The question for this entry: at which biaxial strain in the (0001) plane does the density of Mo6PbS8 (R-3) reach 6.398 g/cm³, within 0.020 g/cm³? We answer it with PBEsol calculations in GPAW 26.7.0. Runs are possible only at -1.2, 0, +1.2 and +2.4 %.

Our first setting is 0 %. It gives 6.338 g/cm³. The value so far is too low. Since stretching a crystal usually lowers its density, the next setting to try is −1.2 %, which gives 6.450 g/cm³. We stop here with no setting that works. The results for −1.2 % and 0 % lie on either side of 6.398 g/cm³, and these two settings are next to each other, so there is nothing in between to try. Neither is within the tolerance. The closest is −1.2 %, giving 6.450 g/cm³, and a straight line between the two results crosses the target at about −0.6 %.